The aim is to find the strain along [11-20] under uniaxial stress at which Os (hcp) has a volume per atom of 13.76 Å³, to within 0.02 Å³. Each run uses LDA in Quantum ESPRESSO 7.5. No setting other than -2, -1, 0, +1 and +2 % is available for a run.

The search begins at 0 %, which gives 13.69 Å³. It is established that stretching a crystal usually gives it more volume. With the value so far too low, the search continues at +1 %. The result is 13.77 Å³. The target was 13.76 Å³. This result is within the tolerance, so no further run is needed. Interpolation between the runs gives about +0.88 % for a value of exactly 13.76 Å³.